At which biaxial strain in the (001) plane does the density of In2SeS (Pm) come to 5.25 g/cm³, within 0.01 g/cm³? I tried to answer this with PBE+D3(BJ) calculations in VASP 6.6.1. I could only run the calculations at -2.4, -1.2, 0, +1.2 and +2.4 %, so the answer has to come from those settings.

I began with 0 %, which gives 5.09 g/cm³. So far the value was too low. It is well established that stretching a crystal usually lowers its density, so the next setting to try was -1.2 %, and it gave 5.17 g/cm³. The linear estimate from the last two runs is about -2.4 %. The nearest setting I can use is -2.4 %, which gives 5.25 g/cm³. This is within the tolerance, so the search is over.